Candidates: 12 films with (110) faces. Target ionisation energy 8.065 eV ± 0.100 eV. One calculation per candidate, r2SCAN, GPAW. Band gap for each candidate, from earlier calculations:

<table>
<tr><th>candidate</th><th>crystal structure</th><th>film</th><th>band gap (eV)</th></tr>
<tr><td>LiGaSe2(110)</td><td>I-42d</td><td>6.2 Å</td><td>2.812</td></tr>
<tr><td>ZnTe(110)</td><td>zinc blende</td><td>8.7 Å</td><td>2.341</td></tr>
<tr><td>GaCuSe2(110)</td><td>I-42d</td><td>4.0 Å</td><td>2.309</td></tr>
<tr><td>CdSnP2(110)</td><td>I-42d</td><td>6.3 Å</td><td>0.752</td></tr>
<tr><td>SnSeS(110)</td><td>Imma</td><td>8.0 Å</td><td>0.998</td></tr>
<tr><td>HfSnO4(110)</td><td>I4_1md</td><td>7.2 Å</td><td>2.945</td></tr>
<tr><td>BSb(110)</td><td>zinc blende</td><td>3.7 Å</td><td>0.970</td></tr>
<tr><td>LiMgAs(110)</td><td>half-Heusler</td><td>4.4 Å</td><td>2.004</td></tr>
<tr><td>HfSiO4(110)</td><td>I4_1/amd</td><td>9.3 Å</td><td>5.106</td></tr>
<tr><td>InCuSe2(110)</td><td>I-42d</td><td>6.1 Å</td><td>0.942</td></tr>
<tr><td>SiGe(110)</td><td>zinc blende</td><td>21.8 Å, H-capped</td><td>0.982</td></tr>
<tr><td>Al7Sb2As5(110)</td><td>–</td><td>14 Å, Sb at the surface</td><td>0.638</td></tr>
</table>

For films with (110) faces, earlier results give a trend: where the band gap is larger, the ionisation energy is mostly higher. The choice of candidates follows this. First candidate: LiMgAs(110). Ionisation energy: 4.633 eV. This is too low, so the next candidate has a larger band gap: HfSiO4(110), with 5.106 eV. It gives 8.225 eV. Above target. The next candidate, HfSnO4(110), has a smaller band gap of 2.945 eV and returns 8.056 eV. This is the crystal sought. Search closed.